The question for this part of the work was at what thickness of a film with (11-20) faces the electron affinity of MgTe (wurtzite) comes to 3.38 eV, within 0.01 eV. We answered it with PBEsol calculations in VASP. Our runs are restricted to 6.8, 11.4, 16 and 20.5 Å, which means any answer must come from among these points.

The search opened with a run at 16 Å, which gave 3.33 eV. That was lower than wanted, but one run could not show which way to go, so we probed at 11.4 Å as well and found 3.27 eV.

Because the last step had led the wrong way, we reversed direction and ran at 20.5 Å, obtaining 3.38 eV. The result matches the target of 3.38 eV within the tolerance, and with three runs made the search was finished.

All of the runs described above appear in the next table, listed in the sequence in which they were made.

| thickness (Å) | electron affinity (eV) |
|---|---|
| 16 | 3.33 |
| 11.4 | 3.27 |
| 20.5 | 3.38 |